In this example we have 11 crystals that contain germanium and want to find one whose density is 3.583 g/cm³, within 0.200 g/cm³. The density is calculated for one candidate at a time, using PBE in VASP. The following table lists the candidates together with their mean atomic mass, which is already known.

```
candidate	structure	mean atomic mass (u)
Pd2Ge	antifluorite	95.16
Ga2Ge2O3	I2_13	47.53
Ge2Sb2Te5	Cm	114.09
Ge2S	R3m	59.11
Ga2GeSe2	P6/mmm	74.00
Ge3Se	Cu3Au type	74.22
Y2Ge3	P-6m2	79.14
FeGe	P6/mmm	64.24
Tb2GeO	P-3m1	101.62
Si2Ge	P4_2/mnm	42.93
Ge4S	Pmma	64.52
```

For crystals that contain germanium, earlier results suggest that a higher mean atomic mass usually goes together with a higher density. This gives us a useful hint about which candidate to try next. We begin with FeGe, whose density comes out as 7.567 g/cm³. The result is too high. Following our rule, we turn to Si2Ge, which has a lower mean atomic mass of 42.93 u, and obtain 3.321 g/cm³. A linear estimate from the last two results gives a mean atomic mass of about 44.24 u. The closest remaining candidate is Ga2Ge2O3, at 47.53 u. The result is 3.481 g/cm³. Since this result falls within the tolerance, we have found the crystal that matches 3.583 g/cm³, after three runs.